For Al2O3 (R3m), the strain along [11-20] under uniaxial stress is sought at which the uniaxial stress comes to −2.1 GPa within 0.4 GPa. The runs use PET-MAD-S 1.6 in UPET 0.3.1. Calculations are available only at the following settings: -1.5, -0.75, +0.75 and +1.5 %.

The first run, at +0.75 %, gives 1.7 GPa. The value so far is too high. Since more stretching needs more tensile stress, the next run uses −1.5 %, which gives −4.1 GPa. A straight line through the last two runs reaches the target at about −0.72 %. The nearest available setting, −0.75 %, gives −2.0 GPa. The target of −2.1 GPa is thus met within the tolerance, and the search stops here.